Li2NbSbO6 (R-3), minimum direct gap. Want 5.635 eV, within 0.004 eV. Will scan strain along [0001] under uniaxial stress. GLLB-SC calculations in GPAW. Relaxation was done separately, with PBEsol. We can compute at -0.75, 0, +0.75 and +1.5 % and at no other settings.

Started at 0 %. Result: 5.626 eV. Too low. Probe at -0.75 % to find the direction. It gives 5.636 eV. This is within the tolerance of the target. The search ends.